The question here is the pressure at which ScAgF4 (P4/mmm) attains a density of 4.0 g/cm³, within 0.1 g/cm³, and it is answered by calculations with PBEsol in VASP. Runs could be performed at 0, 4, 8 and 16 GPa and at no other settings.

A first calculation at 0 GPa gives 3.8 g/cm³. The value so far was too low. Since pressure raises the density, the next run moved to 8 GPa, which gave 4.2 g/cm³. A straight line through the last two runs reaches the target at about 4.0 GPa. The nearest available setting is 4 GPa, which gives 4.0 g/cm³. That result is within the tolerance, and no further runs were needed.